# Finding the strain along [1-100] under uniaxial stress at which MoS2 (R3m) reaches a chosen volume per atom

Calculations with LDA in CP2K are used to find out which strain along [1-100] under uniaxial stress brings the volume per atom of MoS2 (R3m) to 16.75 Å³, to within 0.02 Å³. No settings other than -2, -1, 0, +1 and +2 % can be used in the calculations.

The value at 0 %, the first setting tried, is 16.83 Å³.

The current result is too high. From physics it is known that stretching a crystal usually gives it more volume. Following this, the next run used −1 % and gave 16.75 Å³. With this value inside the tolerance, the search is finished.